The question is which biaxial strain in the (0001) plane brings the density of HfTiBN (R3m) to 9.04 g/cm³, within 0.01 g/cm³. Calculations with PBE in VASP 6.6.1 answer it. The available settings are -1, -0.5, 0, +0.5 and +1 %. No others can be run.

The first run, at +0.5 %, gives 8.86 g/cm³. So far the result is too low. Since stretching a crystal usually lowers its density, the next setting is 0 %. It gave 8.92 g/cm³. A straight line through the last two runs reaches the target near -1.00 %. The nearest available setting is -1 %. It gives 9.04 g/cm³. This is close enough to 9.04 g/cm³. The search is complete.